Finding the strain along [0001] under uniaxial stress that gives NiPd5Te6 (P-3m1) a target mean nearest-neighbour distance

Using PBE in VASP, I searched for the strain along [0001] under uniaxial stress that gives NiPd5Te6 (P-3m1) a mean nearest-neighbour distance of 2.762 Å, within 0.001 Å. Only the settings -2.25, -1.5, -0.75 and 0 % can be calculated here.

The run at 0 % comes first and gives 2.772 Å. The last result was too high. Since stretching a crystal usually moves its atoms apart, the target lies toward −1.5 %, and that run gave 2.762 Å. That is close enough to the target of 2.762 Å, and the search ends here.